**Which of the crystals with the rock-salt structure has the wanted elastic constant C11**

This search runs through 11 crystals with the rock-salt structure, one calculation at a time, until one has an elastic constant C11 of 658.69 GPa, within 30.00 GPa. All calculations use MS2 in VASP 6.6.1. Here is the volume per atom for each candidate, as found in earlier calculations.

```
candidate,volume per atom (Å³)
InN,12.493
TaN,10.542
PbS,26.030
TiN,9.489
PbSe,28.889
HfN,11.360
InSb,27.271
SnSb,27.989
TaC,11.000
GaN,9.298
HfC,12.265
```

Previous results for crystals with the rock-salt structure point to a pattern. Those with a larger volume per atom tend to have a lower elastic constant C11, and this pattern steers the search.

First in line is SnSb, with a result of 146.67 GPa. This is too low, so the next candidate should have a smaller volume per atom: HfN, with 11.360 Å³. It gives 648.19 GPa. The target of 658.69 GPa has now been reached closely enough, and this crystal ends the search after two runs.